## Crystals that contain nitrogen: locating a target band gap

We seek, among 11 crystals that contain nitrogen, a crystal whose band gap is 4.44 eV to within 0.10 eV. Each candidate is calculated in turn using LAK in VASP 6.6.1. Before the calculations, each structure was relaxed using PBE. The candidates and their known mean atomic masses:

| candidate | structure | mean atomic mass (u) |
|---|---|---|
| ZrCrN2 | P-6m2 | 42.81 |
| ScAl2GaN4 | Pm | 28.08 |
| Al2InN3 | I4/mmm | 35.13 |
| CdGeAsN | P3m1 | 68.49 |
| In3B5N8 | C2 | 31.91 |
| TaCrN2 | P-6 | 65.24 |
| ZrMoN2 | P-6m2 | 53.80 |
| Si2GeN4 | P2_1/m | 26.40 |
| In3Sb2N | I-4m2 | 100.33 |
| HfSi2N4 | I-42d | 41.53 |
| Sc2AlN3 | P-3m1 | 26.49 |

For crystals that contain nitrogen, earlier results indicate that the band gap is mostly smaller where the mean atomic mass is higher. The choice of candidates follows this trend.

The first candidate is Al2InN3. Its band gap comes out as 3.02 eV. This is too low, so a crystal with a lower mean atomic mass is tried next: Si2GeN4, whose mean atomic mass is 26.40 u. It gives 4.41 eV. The search therefore ends with this crystal.